Finding the pressure at which AlGaBN3 (P3m1) has a desired minimum direct gap

The aim was to find the pressure at which AlGaBN3 (P3m1) attained a minimum direct gap of 3.239 eV within 0.007 eV. Calculations were performed with LDA in CP2K 2026.2. The geometries were taken from an earlier relaxation with PBE. Only the settings 0, 1.5, 3 and 4.5 GPa were available for the calculations.

The first run, at 4.5 GPa, gave 3.378 eV. With the first result too high at an end of the available range, all remaining candidates lay on a single side. 3 GPa was tried next and gave 3.335 eV. A linear estimate from the last two runs placed the target near −0.3 GPa. The run at 0 GPa, the closest available setting, yielded 3.243 eV. The result was accordingly accepted as matching the target of 3.239 eV, and the search was stopped.